This entry identifies which of 13 crystals of space group R-3m has a volume per atom of 11.8 Å³, within 0.8 Å³. It calculates the volume per atom for one candidate at a time with PBE+D3(BJ) in VASP. Below, the table shows the mean atomic mass of each candidate, available beforehand.

| candidate | mean atomic mass (u) |
|---|---|
| PtS2 | 86 |
| BiTe | 168 |
| CaIrN2 | 65 |
| CdF2 | 50 |
| PtC2 | 73 |
| InSe | 97 |
| Sn2SeO | 83 |
| Ag2ClF | 68 |
| BaH4 | 28 |
| Bi | 209 |
| MnCl2 | 42 |
| MoTe2 | 117 |
| SiGe | 50 |

The search relies on a trend from earlier results for crystals of space group R-3m: where the mean atomic mass is higher, the volume per atom is mostly larger as well. The first result, for CdF2, is 13.4 Å³. The result exceeds the target. The search moves to a lower mean atomic mass and takes MnCl2 (42 u), which gives 22.5 Å³. Contrary to the rule of thumb, the value for MnCl2 lies further from the target, so other factors besides the mean atomic mass play a part. Since the value lies above the target, the search picks BaH4, whose mean atomic mass of 28 u is lower. It gives 12.6 Å³. This crystal meets the target of 11.8 Å³, so no further candidate follows.